There are 11 crystals of space group Cc to choose from. We want one with a density of 6.64 g/cm³, give or take 0.10 g/cm³. Each candidate is calculated in turn with PBE in VASP 6.6.1. For each candidate, the table shows its known mean atomic mass.

| candidate | mean atomic mass (u) |
|---|---|
| Ag2GeS3 | 64.09 |
| SiGeSnS6 | 45.75 |
| Si2Ge3Sn | 65.46 |
| BiSbTe3 | 142.71 |
| SiGeSnTe6 | 109.45 |
| B3SbAs2 | 50.67 |
| Ga2Te3 | 104.45 |
| SiGeSnSe6 | 77.03 |
| ZnPdIr2B2 | 96.31 |
| GaCuSiO4 | 32.19 |
| BaSeS | 82.79 |

A rule of thumb guides the next pick. In earlier results for crystals of space group Cc, those with a higher mean atomic mass mostly have a higher density.

We start with Ga2Te3. The result is 5.27 g/cm³. The result is below the target. We turn to a crystal with a higher mean atomic mass: SiGeSnTe6, at 109.45 u. Its result is 5.41 g/cm³. To bring the value up, we need a higher mean atomic mass. BiSbTe3 has 142.71 u and gives 6.63 g/cm³. The result is within the tolerance of the target value. This crystal is the answer.